## Finding the biaxial strain in the (0001) plane that gives In2Ni3Cu (P-6m2) a chosen mean nearest-neighbour distance

Which biaxial strain in the (0001) plane yields a mean nearest-neighbour distance of 2.495 Å (within 0.001 Å) for In2Ni3Cu (P-6m2)? We answer with PBEsol calculations in SIESTA. The set of possible settings consists of -1, -0.5, 0, +0.5 and +1 % and nothing in between.

A first run at 0 % returns 2.487 Å. The current result is too low. We use the fact that stretching a crystal usually moves its atoms apart and choose +1 % as the next setting. This run gives 2.501 Å. A straight line through the last two runs reaches the target at about +0.57 %. The nearest available setting, +0.5 %, gives 2.495 Å. That is close enough to the target 2.495 Å, and the search ends. It takes three runs in total.